Finding the strain along [001] under uniaxial stress that gives TiSi (Pnma) a chosen uniaxial stress

The aim here is to find the strain along [001] under uniaxial stress at which the uniaxial stress of TiSi (Pnma) reaches 2.33 GPa, to within 0.40 GPa. This was done with calculations using AM05 in SIESTA. Only a fixed set of settings was available for the calculations, namely -1.5, -0.75, +0.75 and +1.5 %, so the answer has to be one of these.

The first run, at +1.5 %, gives 4.26 GPa. It is known that more stretching needs more tensile stress. As the result up to this point was too high, this pointed towards +0.75 %, which gave 2.17 GPa.

Since this is within the tolerance, the search stopped at this point, having taken two runs. Interpolation between the runs places exactly 2.33 GPa at about +0.807 %.